### Determination of the biaxial strain in the (10-10) plane at which SrAuBi (P6_3/mmc) attains a specified strain normal to the plane

Calculations with PBE, carried out in SIESTA, were used to determine the biaxial strain in the (10-10) plane at which the strain normal to the plane of SrAuBi (P6_3/mmc) equals 0.30 % within 0.07 %. The search is restricted to the computed settings, namely -1, -0.5, +0.5 and +1 %.

The run at −1 %, the first of the series, gives 0.70 %. As a crystal that is stretched in a plane usually gets thinner across it, and the value obtained so far was too high, the search continued with +0.5 %. The result was −0.34 %.

A straight line through the last two runs reaches the target at about −0.42 %. The nearest available setting is −0.5 %, which gives 0.34 %. This value lies within the tolerance of the target, and the search stops after three runs.